We calculate the minimum direct gap of 12 crystals that contain sodium one by one with r2SCAN in VASP until one lands within 0.080 eV of 1.202 eV.

The table below lists the formation energy of each candidate from earlier calculations.

<table>
<tr><th>candidate</th><th>structure</th><th>formation energy (eV/atom)</th></tr>
<tr><td>NaAs3</td><td>R-3m</td><td>0.245</td></tr>
<tr><td>NaNbN2</td><td>R-3m</td><td>-1.043</td></tr>
<tr><td>NaInS2</td><td>I-42d</td><td>-1.076</td></tr>
<tr><td>NaTeHO4</td><td>P2_1/c</td><td>-1.217</td></tr>
<tr><td>Na2Mg2SbP</td><td>P4mm</td><td>-0.680</td></tr>
<tr><td>Na2TaNbO6</td><td>P4mm</td><td>-2.839</td></tr>
<tr><td>NaTlO2</td><td>R-3m</td><td>-1.252</td></tr>
<tr><td>NaZr2BiO6</td><td>P4mm</td><td>-2.812</td></tr>
<tr><td>NaLaTi2O6</td><td>P4/mmm</td><td>-3.378</td></tr>
<tr><td>NaBiTe2</td><td>Fdd2</td><td>-0.618</td></tr>
<tr><td>Rb3NaH4</td><td>Pmmm</td><td>-0.215</td></tr>
<tr><td>NaSrHfNbO6</td><td>F-43m</td><td>-3.254</td></tr>
</table>

Among crystals that contain sodium, those with a higher formation energy mostly have a smaller minimum direct gap, according to earlier results. We use this to choose the next candidate.

Starting with NaSrHfNbO6, we obtain 2.991 eV. The result exceeds the target. We move to a higher formation energy and take NaNbN2 (-1.043 eV/atom), which yields 1.592 eV. The linear estimate from the last two results points to a formation energy near -0.427 eV/atom. We take NaBiTe2 (-0.618 eV/atom), the nearest of those left, and get 1.211 eV. This crystal satisfies the target of 1.202 eV within the tolerance, and the search closes after three runs.